Question: at which share of Si replaced by Ge does the lattice parameter a of ZnSiS3 (single layer) reach 3.5055 Å, within 0.0050 Å? Answered by calculations with PBEsol in GPAW 26.7.0. The admissible settings are 0, 33.3, 66.7 and 100 %, and no others.

First result, at 0 %, is 3.4412 Å. Since the first run already sat at an end of the range and came out too low, every remaining candidate lies on one side of it. Next: 33.3 %. Result: 3.4718 Å. The last two runs, joined by a straight line, put the target near 70 %. Run at 66.7 %, the closest available: 3.5038 Å. The target is 3.5055 Å, and this result is within the tolerance. Total: three runs.

Summary of runs in the sequence carried out:

| share replaced (%) | a (Å) |
|---|---|
| 0 | 3.4412 |
| 33.3 | 3.4718 |
| 66.7 | 3.5038 |